Target: a density of states near the Fermi level of 0.51 states/eV per atom, within 0.05 states/eV per atom, among 13 crystals that contain cobalt. Candidates are computed in turn with rev-vdW-DF2 in VASP 6.6.1. Structures come from an earlier relaxation with PBEsol.

Each candidate's mean atomic mass is known beforehand and listed below.

| candidate | structure | mean atomic mass (u) |
|---|---|---|
| CoNiPtW | Pmmm | 124 |
| Al2CoCu | P4/mmm | 44 |
| CoNi | Fd-3m | 59 |
| CaMnCoP2 | I-4m2 | 43 |
| CoRuSi2 | P2_1 | 54 |
| Co5CuSn2 | Pmm2 | 74 |
| Li2Mg4CoAu | R-3m | 46 |
| V2MnCo | P4/mmm | 54 |
| CoNiSi2 | Pmn2_1 | 43 |
| FeCo2 | P-6m2 | 58 |
| CoNiSi4 | R-3m | 38 |
| Al3CoRu2 | Cmmm | 57 |
| CoCu | CsCl type | 61 |

For crystals that contain cobalt, earlier results suggest that the density of states near the Fermi level is mostly higher where the mean atomic mass is higher, so the choice follows the mean atomic mass.

Starting with FeCo2, the calculated density of states near the Fermi level is 1.58 states/eV per atom. To come down, the next choice is CoNiSi4, whose mean atomic mass of 38 u is lower. It gives 0.18 states/eV per atom. To go up, the next choice is CoRuSi2, whose mean atomic mass of 54 u is higher. It gives 0.63 states/eV per atom. The result is too high. Next comes Li2Mg4CoAu, whose mean atomic mass is lower (46 u). It gives 0.53 states/eV per atom. This is the crystal that was wanted, and the search ends.